We have 10 antimony-doped crystals and want one with a substitution energy of 3.51 eV, give or take 0.20 eV. The substitution energy is calculated with r2SCAN+D3(BJ), using the unnamed plane-wave code, for one crystal at a time. Before starting, it helps to look at what is already known. The change in volume per atom of each candidate has been calculated before and is given below.

| candidate | crystal structure | defect | change in volume (%) |
|---|---|---|---|
| AlGa3P4 | P-4m2 | Sb-doped, cell of 32 atoms | 2.245 |
| NbSnSeS3 | Cm | Sb-doped, cell of 36 atoms | 2.184 |
| Cd2SiGeO6 | R3 | Sb-doped, cell of 40 atoms | 4.486 |
| W2Se3S | P3m1 | Sb-doped, cell of 24 atoms | 1.198 |
| ZrTe2 | CdI2 type | Sb-doped, cell of 27 atoms | -1.200 |
| NbW2MoSe8 | P3m1 | Sb-doped, cell of 48 atoms | 2.114 |
| Sc2S3 | Fddd | Sb-doped, cell of 40 atoms | 1.279 |
| GeBiTe3 | P-31m | Sb-doped, cell of 30 atoms | -0.539 |
| Pt5Te2Se8 | C2/m | Sb-doped, cell of 30 atoms | -0.414 |
| TiS2 | CdI2 type | Sb-doped, cell of 27 atoms | 0.298 |

The search is guided by a trend seen in earlier results for antimony-doped crystals, where a larger change in volume per atom mostly goes with a higher substitution energy.

1. For Sb-doped Pt5Te2Se8, our first candidate, the calculation gives -0.01 eV.
2. Too low. We therefore choose Sb-doped AlGa3P4, with a larger change in volume per atom of 2.245 %, and obtain 1.15 eV.
3. To bring the result up, we pick a crystal with a larger change in volume per atom, namely Sb-doped Cd2SiGeO6 at 4.486 %. The calculation gives 5.22 eV.

After three runs, the search ends without a match. The results so far, together with the rule that guided the search, place the wanted crystal at a change in volume per atom between 2.245 % and 4.486 %, but none of the untried candidates falls in that range. The closest result was that of Sb-doped Cd2SiGeO6, at 5.22 eV.